The task is to find out at which pressure the mean nearest-neighbour distance of ZrNbCN (R3m) equals 2.2259 Å, within 0.0010 Å, using calculations with PBE in VASP. For this question, the runs are limited to 0, 2.5, 5 and 10 GPa. Other settings cannot be computed here.

We start at 5 GPa and get 2.2384 Å. So far the value is too high. Here some physics helps: pressure usually brings the atoms closer together. Following that, we try 10 GPa and get 2.2265 Å. This result is within the tolerance, and we are done after two runs.